**Which of the crystals of three elements has the maximum atomic spin moment I am after**

Goal: among 11 crystals of three elements, one with a maximum atomic spin moment of 3.48 μB, within 0.20 μB. I run PBE+U in VASP on the candidates one after the other. Listing the volume per atom of each candidate, taken from calculations done before:

| candidate | structure | volume per atom (Å³) |
|---|---|---|
| KCr11O17 | R3m | 12.91 |
| Na5GdO4 | Pmmn | 16.90 |
| CrAg2F5 | C2/c | 14.60 |
| Gd3Pt4Ge4 | I-43m | 21.13 |
| NbCr3O7 | P-1 | 11.38 |
| MnAg6O5 | Cmcm | 14.50 |
| Eu2InPt2 | C2/c | 25.04 |
| YCrO3 | Pnma | 11.36 |
| Ba5Mn5O14 | P-3m1 | 14.70 |
| Al2FeF9 | P-3m1 | 12.94 |
| La4CoO7 | C2/m | 15.53 |

Previous results for crystals of three elements link a larger volume per atom with a larger maximum atomic spin moment in most cases, and I choose the next candidate with that in mind.

First run: Al2FeF9, with a maximum atomic spin moment of 4.47 μB.

Above target. Next candidate: NbCr3O7, volume per atom 11.38 Å³, which is smaller. It gives 3.05 μB.

The result is below the target, so I picked KCr11O17, with a larger volume per atom of 12.91 Å³. Result: 3.40 μB.

Close enough to 3.48 μB. This is the one.